The question is which of 8 crystals of space group P6_3/mmc has a minimum direct gap of 2.3 eV, within 0.1 eV. I calculate the minimum direct gap with LDA in SIESTA 5.4.2, one candidate at a time. Before these calculations, all structures had been relaxed with PBEsol.

The mean atomic mass of each candidate is known in advance, as listed here.

```json
[
  {"candidate": "LiNbO2", "mean atomic mass (u)": 33.0},
  {"candidate": "LiNbS2", "mean atomic mass (u)": 41.0},
  {"candidate": "KLiSe2", "mean atomic mass (u)": 51.0},
  {"candidate": "KLiS2", "mean atomic mass (u)": 27.5},
  {"candidate": "ScInO3", "mean atomic mass (u)": 41.6},
  {"candidate": "KLiO2", "mean atomic mass (u)": 19.5},
  {"candidate": "Zn2Al2O5", "mean atomic mass (u)": 29.4},
  {"candidate": "AlInO3", "mean atomic mass (u)": 38.0}
]
```

Earlier results for crystals of space group P6_3/mmc show that those with a higher mean atomic mass mostly have a smaller minimum direct gap. This relation guides the choice among the candidates.

For LiNbS2, the first candidate, I get 1.6 eV.

Below the target, so next comes Zn2Al2O5, whose mean atomic mass is lower at 29.4 u. It gives 2.3 eV.

This crystal meets the criterion, so I stopped after two runs.